This section searches 9 crystals that contain aluminium for a formation energy of -0.358 eV/atom, with a tolerance of 0.030 eV/atom. The formation energy is calculated for each candidate in turn, with PBEsol in SIESTA. The following values of mean nearest-neighbour distance come from earlier calculations on the candidates.

| candidate | structure | mean nearest-neighbour distance (Å) |
|---|---|---|
| AlGaIn2AsN3 | Cm | 2.07 |
| Al2GaN3 | P3m1 | 1.90 |
| NbV2Al | Ama2 | 2.49 |
| CaMn2AlBi4 | P4mm | 2.91 |
| AlGaInN3 | P3m1 | 1.96 |
| AlNiCu2 | F-43m | 2.47 |
| Al3CuAs2Se2 | P-4m2 | 2.44 |
| Sr5AlIn4 | P4/mmm | 3.45 |
| AlIn4Sb3N2 | R3m | 2.41 |

Among crystals that contain aluminium, a larger mean nearest-neighbour distance has mostly gone with a higher formation energy in earlier results, and the search uses this as a guide.

For the first candidate, AlNiCu2, the result is -0.261 eV/atom. The result is above the target. The next candidate, AlIn4Sb3N2, has a smaller mean nearest-neighbour distance of 2.41 Å and gives 0.178 eV/atom. With AlIn4Sb3N2, the value moved the wrong way despite the rule of thumb, showing that the mean nearest-neighbour distance alone does not decide the outcome. The search continues from here. To bring the value down, a crystal with a smaller mean nearest-neighbour distance is chosen: Al2GaN3, at 1.90 Å. It gives -1.325 eV/atom. Joining the last two results with a straight line points to a mean nearest-neighbour distance of roughly 2.23 Å. Of those left, AlGaIn2AsN3, at 2.07 Å, is nearest. It gives -0.372 eV/atom. This is the crystal the search was looking for, found after four runs.